The aim is to find the strain along [100] under uniaxial stress at which the density of GaIn3Sb3As (Cm) reaches 5.351 g/cm³, within 0.004 g/cm³. Calculations with PET-OMat-S in UPET are used to answer this. Runs can be performed at -1.5, -0.75, 0, +0.75 and +1.5 %, and at no settings in between.

At 0 %, the first calculation gives a value of 5.373 g/cm³. At this point the result is too high. It is known that stretching a crystal usually lowers its density. This points the search toward +1.5 %, where the value is 5.328 g/cm³.

A linear estimate from the last two results places the target near +0.73 %, so the next run is at +0.75 %, the closest available setting. It yields 5.351 g/cm³. The result lies within the tolerance, and the search is complete after three runs.